## Biaxial strain in the (001) plane needed for a given density in SiGe2Sn (C2/m)

The question here is at which biaxial strain in the (001) plane the density of SiGe2Sn (C2/m) reaches 4.586 g/cm³, within 0.010 g/cm³. It is answered with PBE calculations in Quantum ESPRESSO 7.5. For this question the available runs cover -2, -1, 0, +1 and +2 % only.

The search begins at 0 %, where the result is 4.721 g/cm³.

The value so far is too high, and since stretching a crystal usually lowers its density, the next setting to try is +1 %, which gives 4.655 g/cm³.

Taking a straight line through the previous two runs, the target falls at about +2.0 %, and the closest setting that can be used, +2 %, produces 4.591 g/cm³.

This result lies within the tolerance, and the search ends.